At which biaxial strain in the (0001) plane does the volume per atom of Hf2Ti3N5 (R-3m) reach 10.669 Å³, within 0.030 Å³? This is determined by calculations with PET-OMat-S in UPET. No settings other than -1, 0, +1 and +2 % were considered in the calculations.

First, a run at 0 % is performed, giving 10.464 Å³. The next run used +2 %, which gave 10.718 Å³. This setting was chosen on the side indicated by physics, since stretching a crystal usually gives it more volume and the preceding value was too low. The target is enclosed by the runs at 0 % and +2 %. The intermediate setting +1 % is therefore used, and 10.590 Å³ is obtained. The closest result, 10.718 Å³, was obtained with +2 %, but it lies outside the tolerance, as does the result for the other neighbouring setting. Of the two settings, +1 % and +2 %, neither reaches 10.669 Å³, which lies between their results. Linear interpolation gives about +1.6 %.